Among 9 crystals of space group C2/m that contain bromine, a crystal with a band gap of 2.773 eV, within 0.100 eV, is sought. Candidates are calculated one after another with PBE+D3(BJ), using Quantum ESPRESSO 7.5. The table below gives the known mean atomic mass of every candidate.

```
candidate,mean atomic mass (u)
SbBr3,90.37
MgZnBr4,68.22
AlBr3,66.67
BiBr3,112.17
ZnCdBr4,82.90
GaCuBr4,75.48
CdHgBr4,105.44
GaCuI2Br2,91.15
Mg2BrCl3,39.14
```

In earlier results for crystals of space group C2/m that contain bromine, the mean atomic masses and band gaps mostly move in opposite directions: a higher mean atomic mass goes with a smaller band gap. The search draws on this. For GaCuI2Br2, the first candidate, the result is 0.000 eV. As the value is too low, a candidate with a lower mean atomic mass is selected, namely Mg2BrCl3, with 39.14 u. Its result is 5.172 eV. A straight line through the last two results puts the target at a mean atomic mass of about 63.26 u. Of the remaining candidates, AlBr3 comes closest (66.67 u), and it gives 3.547 eV. On a linear estimate from the last two results, the target corresponds to a mean atomic mass of about 79.78 u. The nearest remaining candidate is ZnCdBr4, with 82.90 u. It gives 2.836 eV. The result matches the target of 2.773 eV within the tolerance, so this crystal is the one sought, found after four runs.